**ScTaO4 (Pc): lattice parameter c as controlled by pressure**

The question addressed here is what pressure gives ScTaO4 (Pc) a lattice parameter c of 5.040 Å, to within 0.010 Å. Each step is a calculation with PBEsol, carried out in GPAW 26.7.0. The available settings are limited to 0, 3, 6 and 12 GPa.

A first calculation at 0 GPa returns 5.136 Å. The value so far is too high. Since pressure usually shortens the lattice parameters, the next run used 3 GPa, which gave 5.086 Å. From a linear estimate the target should lie at roughly 5.8 GPa. The run is made at 6 GPa, the closest available setting, and returns 5.036 Å. As this is close enough to the target of 5.040 Å, no further runs were needed.